The target is a mean nearest-neighbour distance of 2.242 Å for BaZrO3 (cubic perovskite), with a tolerance of 0.002 Å. The setting varied is the pressure. Each run uses PBEsol in VASP 6.6.1. Calculations are available only at 0, 3, 6 and 12 GPa.

The search starts at 0 GPa. The result is 2.269 Å. A result that is too high calls for a change of setting. The change is chosen because pressure usually brings the atoms closer together. 3 GPa is taken next. It yields 2.256 Å. A straight line through the last two runs reaches the target at about 6.2 GPa. The nearest available setting is 6 GPa. It gives 2.243 Å. This value is close enough to the target. The search is complete.